Matching a wanted minimum direct gap within a set of crystals of space group P3m1

We look for a minimum direct gap of 6.9 eV, within 0.1 eV, among 14 crystals of space group P3m1. Each candidate is calculated separately. The method is GLLB-SC, the program GPAW. The atomic positions and cells had been relaxed with r2SCAN before these runs.

We start from the mean atomic mass, which is known for all candidates:

```json
[
  {"candidate": "MgCdHgTe3", "mean atomic mass (u)": 120.0},
  {"candidate": "MgZnSeS", "mean atomic mass (u)": 50.2},
  {"candidate": "Zn2CdSeS2", "mean atomic mass (u)": 64.4},
  {"candidate": "MgCd3Te2Se2", "mean atomic mass (u)": 96.8},
  {"candidate": "Al2InP3", "mean atomic mass (u)": 43.6},
  {"candidate": "MgZn3SeS3", "mean atomic mass (u)": 49.4},
  {"candidate": "Zn5HgTe6", "mean atomic mass (u)": 107.8},
  {"candidate": "Mg3Hg3SeS5", "mean atomic mass (u)": 76.2},
  {"candidate": "Zn5HgS6", "mean atomic mass (u)": 60.0},
  {"candidate": "AlInAsP", "mean atomic mass (u)": 61.9},
  {"candidate": "TiSi3O8", "mean atomic mass (u)": 21.7},
  {"candidate": "TiZnN2", "mean atomic mass (u)": 35.3},
  {"candidate": "MgZn3O4", "mean atomic mass (u)": 35.6},
  {"candidate": "Cd5HgS6", "mean atomic mass (u)": 79.6}
]
```

For crystals of space group P3m1, earlier results link mean atomic mass and minimum direct gap. Where the mean atomic mass is higher, the minimum direct gap is mostly smaller. This helps us pick candidates. The search begins with MgZn3SeS3, which gives 2.9 eV. This is too low. So we pick a crystal with a lower mean atomic mass: TiSi3O8, with 21.7 u. It gives 6.9 eV. So this is the crystal we were looking for.